The 8 crystals of space group Imm2 considered here are calculated one at a time with r2SCAN+D3(BJ)-ATM in the unnamed plane-wave code, until one gives an effective hole mass of 0.673 mₑ within 0.010 mₑ. The table below lists the band gap for each candidate, taken from earlier calculations.

```json
[
  {"candidate": "Mg2Zn2CdS5", "band gap (eV)": 2.7},
  {"candidate": "MgZn4S3O2", "band gap (eV)": 1.4},
  {"candidate": "Mg2Zn2CdSe5", "band gap (eV)": 2.0},
  {"candidate": "Mg2Zn2CdTe5", "band gap (eV)": 2.0},
  {"candidate": "Ga5SbAs4", "band gap (eV)": 0.6},
  {"candidate": "Al5SbAs4", "band gap (eV)": 1.2},
  {"candidate": "HfSiGeSnO8", "band gap (eV)": 2.8},
  {"candidate": "MgZn4S5", "band gap (eV)": 3.0}
]
```

Within crystals of space group Imm2, earlier work shows that a larger effective hole mass is mostly found together with a larger band gap, and candidates are chosen accordingly. The search begins with Mg2Zn2CdTe5, which gives 0.383 mₑ. The result falls short of the target. The next candidate is therefore Mg2Zn2CdS5, whose band gap is larger at 2.7 eV, and it yields 0.675 mₑ. As the value meets the target of 0.673 mₑ within the tolerance, the search ends with this crystal.